We want to find the biaxial strain in the (100) plane at which the band gap of NbAlO4 (C2/m) reaches 5.339 eV, within 0.009 eV. We answer this with calculations using HSE06@PBE in GPAW 26.7.0. The structures used here come from an earlier relaxation with PBE. The runs are limited to 0, +1.5, +3 and +4.5 %.

The first result, at +1.5 %, is 5.444 eV. That is too high. To find out which way to go, we make a second run at 0 %. The result is 5.532 eV. Fitting a straight line to the last two runs, we expect the target at about +3.3 %. We run at +3 %, as close as we can get. The result is 5.379 eV. The result moved toward the target but fell short. We take a further step, to +4.5 %, and get 5.345 eV. This meets the target. The setting is +4.5 %, and the value is 5.345 eV. The search took four runs.